## SiCO4 (Cmmm): finding the pressure that gives a chosen minimum direct gap

This search looks for the pressure that brings the minimum direct gap of SiCO4 (Cmmm) to 4.558 eV, with a tolerance of 0.020 eV, using HSE06@PBE calculations run in GPAW. The geometries were taken from an earlier relaxation with PBE+D3(BJ). The calculations are restricted to the following settings: 0, 2, 4 and 8 GPa.

A first calculation at 4 GPa gives a value of 4.276 eV. This is too low, and a single run does not show which way to go. A second run at 2 GPa gives 4.404 eV. From a straight line through the latest two values, the target falls at roughly -0.4 GPa. Running the nearest setting, 0 GPa, gives 4.553 eV. After three runs, the setting 0 GPa gives 4.553 eV and satisfies the target.